Which of 10 crystals that contain platinum reaches an effective hole mass of 1.522 mₑ within 0.100 mₑ? I address this with PBEsol calculations in the unnamed code, one candidate after another. The minimum direct gap of each candidate is known from earlier calculations and is listed in the table below.

```
candidate             minimum direct gap (eV)
Ti2Pt2SiGe (R3m)                         1.20
Ti2GaPt2Sb (I-42d)                       0.74
SrCaPt3O8 (R3m)                          0.94
YPtSb (half-Heusler)                     0.35
Zr4PdPt3Ge4 (P-43m)                      0.99
Mg2Pt3O8 (P6_3mc)                        1.12
K4PdPt (R-3m)                            0.91
Rb4PdPt (R-3m)                           1.02
Ti4PdPt3Ge4 (P-43m)                      0.87
Cs2PtCl6 (Fm-3m)                         1.95
```

Earlier results for crystals that contain platinum show that those with a larger minimum direct gap mostly have a larger effective hole mass. I use this trend to guide the choice of the next candidate.

The first candidate is SrCaPt3O8, for which I obtain 2.596 mₑ. Too high. A crystal with a smaller minimum direct gap comes next, namely Ti2GaPt2Sb at 0.74 eV, which gives 0.827 mₑ. A linear estimate from the last two points gives a minimum direct gap of about 0.82 eV. I therefore calculate Ti4PdPt3Ge4, with 0.87 eV the closest remaining, and get 0.696 mₑ. With Ti4PdPt3Ge4, the value moved away from the target. Evidently the minimum direct gap is not the only factor at play. With the result below the target, I move to K4PdPt, whose minimum direct gap of 0.91 eV is larger. The calculation gives 1.539 mₑ. This crystal is the one sought, as its value is close enough to 1.522 mₑ to meet the tolerance.